**Search over biaxial strain in the (0001) plane for the maximum zone-centre phonon frequency without LO shift of BN (wurtzite)**

Calculations with PBE+D4 in VASP 6.6.1 were used to find the biaxial strain in the (0001) plane at which the maximum zone-centre phonon frequency without LO shift of BN (wurtzite) came to 1155 cm⁻¹, to within 3 cm⁻¹. Runs were available for -2.4, -1.2, 0, +1.2 and +2.4 %, and only for these.

The search began at +2.4 %, which gave 1092 cm⁻¹.

With the first run at the end of the range and its value too low, only one direction was left to search. The run at +1.2 % followed and returned 1106 cm⁻¹.

The straight line through the last two points crossed the target at about -3.0 %. At -2.4 %, the nearest setting, the result was 1155 cm⁻¹.

The result lay within the tolerance of the target, so no further runs were made.